The task is to find, among 11 films with (0001) faces, one with a work function of 5.464 eV, to within 0.050 eV. Each candidate needs its own LDA calculation in SIESTA.

Previous calculations supply the mean nearest-neighbour distance of all candidates, listed below.

```json
[
  {"candidate": "Ag3Au(0001)", "crystal structure": "–", "film": "10 Å, Ag at the surface", "mean nearest-neighbour distance (Å)": 2.8250},
  {"candidate": "Cu3Ag3Au2(0001)", "crystal structure": "–", "film": "10 Å, Cu at the surface", "mean nearest-neighbour distance (Å)": 2.6237},
  {"candidate": "Tc(0001)", "crystal structure": "–", "film": "9 Å, Tc at the surface", "mean nearest-neighbour distance (Å)": 2.5624},
  {"candidate": "Co3Ni2(0001)", "crystal structure": "–", "film": "10 Å, Ni at the surface", "mean nearest-neighbour distance (Å)": 2.3819},
  {"candidate": "Ni3S2(0001)", "crystal structure": "R32", "film": "9.3 Å", "mean nearest-neighbour distance (Å)": 2.1787},
  {"candidate": "Rh2O3(0001)", "crystal structure": "R-3c", "film": "4.7 Å", "mean nearest-neighbour distance (Å)": 1.9299},
  {"candidate": "Mg(0001)", "crystal structure": "hcp", "film": "7.7 Å", "mean nearest-neighbour distance (Å)": 3.1314},
  {"candidate": "Cu(0001)", "crystal structure": "hcp", "film": "8.3 Å", "mean nearest-neighbour distance (Å)": 2.4765},
  {"candidate": "CoNi2(0001)", "crystal structure": "CdI2 type", "film": "6.0 Å", "mean nearest-neighbour distance (Å)": 2.3847},
  {"candidate": "RhRu2(0001)", "crystal structure": "CdI2 type", "film": "13.2 Å", "mean nearest-neighbour distance (Å)": 2.6100},
  {"candidate": "In3Ni2(0001)", "crystal structure": "P-3m1", "film": "15.8 Å", "mean nearest-neighbour distance (Å)": 2.5955}
]
```

The choice follows a trend from earlier results for films with (0001) faces. Where the mean nearest-neighbour distance is larger, the work function is mostly smaller. Mg(0001) comes first, with a work function of 3.473 eV. Too low, so you choose Ni3S2(0001), whose mean nearest-neighbour distance is smaller at 2.1787 Å. The calculation gives 5.444 eV. The value is close enough to 5.464 eV, so this crystal is the answer.